Objective: the strain along [0001] under uniaxial stress at which MgZnO2 (R-3m) has a density of 5.284 g/cm³, to within 0.006 g/cm³. Method: PBEsol as implemented in the unnamed plane-wave code. Calculations are available only at the following settings: -2, -1, 0, +1 and +2 %.

The first run, at 0 %, gives 5.301 g/cm³. The current value is too high. Since stretching a crystal usually lowers its density, the next run uses +1 % and gives 5.273 g/cm³. No setting meets the tolerance. The target of 5.284 g/cm³ lies between the results for 0 % and +1 %, which are neighbouring settings, but neither result is close enough. The closest is +1 %, at 5.273 g/cm³. Linear interpolation between the two places the target at about +0.6 %.